The task is to find the biaxial strain in the (010) plane that brings the volume per atom of Tl2CO3 (C2/m) to 17.53 Å³ within 0.05 Å³. To this end, calculations were performed with PBEsol in VASP 6.6.1. Runs are possible at 0, +1.5, +3 and +4.5 % and at no other settings.

The initial run was made at +4.5 % and produced 17.91 Å³.

The value obtained so far is too high. Since stretching a crystal usually gives it more volume, the next run was made at +3 %, which gives 17.55 Å³. The target of 17.53 Å³ is thus reached at +3 %, where the value is 17.55 Å³.